We look for the biaxial strain in the (001) plane that brings the band gap of Cd2Sb2O7 (Fd-3m) to 1.997 eV. A deviation of 0.010 eV is allowed. The method is HSE06@PBE, in GPAW. Relaxation of the structures was done earlier, with PBE. The choice of setting is limited to -3, -2, -1 and 0 %.

Start at -1 %. The result is 1.921 eV.

Too low, and one run gives no direction. A second run follows at -2 %. It gives 1.991 eV.

That is close enough. The search took two runs.